**Search for a target longitudinal speed of sound among crystals of three elements**

Calculations with PET-OMat-S in UPET, carried out for one candidate at a time, are used to find which of 10 crystals of three elements has a longitudinal speed of sound of 5.51 km/s within 0.09 km/s.

The following table gives the known mean atomic mass of every candidate.

| candidate | mean atomic mass (u) |
|---|---|
| Mg3Cu3P4 (P-43m) | 39 |
| Nb3W2Mo2 (Fmm2) | 120 |
| CoAgAu2 (C2/m) | 140 |
| Sc2TeSe (R-3m) | 74 |
| CuAgSn (half-Heusler) | 97 |
| Pb2SeS (R-3m) | 131 |
| NiAgRh2 (I4/mmm) | 93 |
| BeCd3O4 (I-42m) | 51 |
| NbVO5 (Cc) | 32 |
| Ga2IrRu (P4/mmm) | 108 |

Earlier calculations on crystals of three elements indicate that mean atomic mass and longitudinal speed of sound mostly move in opposite directions: a higher mean atomic mass usually accompanies a lower longitudinal speed of sound. The candidates are chosen accordingly.

The search begins with CoAgAu2, whose longitudinal speed of sound comes out as 3.29 km/s. Since the result is too low, BeCd3O4 is chosen next for its lower mean atomic mass (51 u). Its calculation yields 5.01 km/s. The value lies below the target. The search therefore moves to NbVO5, with a lower mean atomic mass of 32 u, and obtains 6.20 km/s. By a linear estimate, the target corresponds to a mean atomic mass of about 43 u. Mg3Cu3P4, whose mean atomic mass of 39 u is nearest among the remaining candidates, yields 5.46 km/s. This meets the target: Mg3Cu3P4 gives 5.46 km/s. The search took four runs.